## Crystals that contain indium: looking for a suitable band gap

The question was which of 11 crystals that contain indium has a band gap of 0.236 eV, to within 0.010 eV. I calculated the band gap for one candidate at a time with LDA (VWN) in FLEUR. For the geometries, I used structures that had been relaxed with PBE+D3(BJ) beforehand.

The table below lists each candidate together with its mean atomic mass, known beforehand.

```json
[
  {"candidate": "InCuI4", "structure": "P-3m1", "mean atomic mass (u)": 114.3},
  {"candidate": "GaInS2", "structure": "P-6m2", "mean atomic mass (u)": 62.2},
  {"candidate": "GaInSe2", "structure": "P6_3mc", "mean atomic mass (u)": 85.6},
  {"candidate": "InBiTeSe2", "structure": "R3m", "mean atomic mass (u)": 121.9},
  {"candidate": "In4Se3S", "structure": "Pm", "mean atomic mass (u)": 91.0},
  {"candidate": "In4Se3S", "structure": "P3m1", "mean atomic mass (u)": 91.0},
  {"candidate": "In3Ag7", "structure": "P3m1", "mean atomic mass (u)": 110.0},
  {"candidate": "HfIn2CdO4", "structure": "P-3m1", "mean atomic mass (u)": 73.1},
  {"candidate": "In2BiSb", "structure": "P4mm", "mean atomic mass (u)": 140.1},
  {"candidate": "InCuBr4", "structure": "C2/m", "mean atomic mass (u)": 83.0},
  {"candidate": "In2S3", "structure": "P-3m1", "mean atomic mass (u)": 65.2}
]
```

I chose candidates with one trend in mind: in earlier results for crystals that contain indium, those with a higher mean atomic mass tend to have a smaller band gap.

1. For In2BiSb, the first candidate, the band gap came out as 0.000 eV.
2. Too low, so I moved to a crystal with a lower mean atomic mass, namely InCuI4 (114.3 u), which gave 0.000 eV.
3. With the result too low, I turned to In4Se3S (Pm), which has a lower mean atomic mass (91.0 u), and obtained 0.226 eV.

This crystal fits the target, so no further candidates needed checking.